## Search among crystals of space group R3 for a target band gap

Here, 8 crystals of space group R3 are candidates, and the task is to find one whose band gap is 1.5 eV, within 0.1 eV. Band gap is calculated for each in turn with PBEsol in Quantum ESPRESSO 7.5. Each candidate's mean nearest-neighbour distance, known from earlier calculations, is given in the following table.

| candidate | mean nearest-neighbour distance (Å) |
|---|---|
| Si7Ge | 2.350 |
| LaScAlBiO6 | 2.025 |
| B6PN5 | 1.610 |
| TiCr3Si4 | 2.333 |
| ZrTiCd2O6 | 2.027 |
| NaTa2AgO6 | 2.066 |
| NiIr3Si4 | 2.418 |
| Sc3Ga3WO12 | 1.930 |

Among crystals of space group R3, a larger mean nearest-neighbour distance has mostly gone with a smaller band gap in earlier results. The search uses this as a guide. The first candidate is Si7Ge, with a band gap of 0.0 eV. Since the result is too low, NaTa2AgO6 is chosen for its smaller mean nearest-neighbour distance (2.066 Å). It gives 2.0 eV. Too high. Next comes TiCr3Si4, whose mean nearest-neighbour distance is larger at 2.333 Å, and it gives 0.0 eV. The search ends without a match. Based on the results so far and the rule guiding the search, the wanted crystal should have a mean nearest-neighbour distance between 2.066 Å and 2.333 Å, but none of the untried candidates falls in that range. The closest result was that of NaTa2AgO6, at 2.0 eV.